Search over biaxial strain in the (0001) plane for a prescribed density of LiNbO3 (R-3c)

At which biaxial strain in the (0001) plane does the density of LiNbO3 (R-3c) come to 4.470 g/cm³ within 0.020 g/cm³? This was determined from a series of PET-OMAD-S calculations performed with UPET. Runs are available at -3, -1.5, 0, +1.5 and +3 % and at no other settings.

The first run, at 0 %, gives 4.639 g/cm³. Because stretching a crystal usually lowers its density, a result that is too high points towards +3 %. The calculation at that setting gives 4.468 g/cm³.

This lies within the tolerance, and the search ends here. Interpolation between the calculated points suggests that exactly 4.470 g/cm³ corresponds to approximately +2.96 %.